## Setting the density of AlGa2BN4 (P3m1) through the pressure

I looked for the pressure at which the density of AlGa2BN4 (P3m1) reaches 5.00 g/cm³, within 0.01 g/cm³, by calculating it with MACE-MPA-0 in MACE. Only 0, 2, 4, 6 and 8 GPa can be used as settings.

Starting at 0 GPa, I obtain 4.86 g/cm³. I found the value to be too low. As pressure raises the density, the next setting to try was 2 GPa, and it gave 4.90 g/cm³. Since the last step did not go far enough, I moved on to 6 GPa and obtained 5.00 g/cm³. That is close enough to the target of 5.00 g/cm³, and no further runs were needed.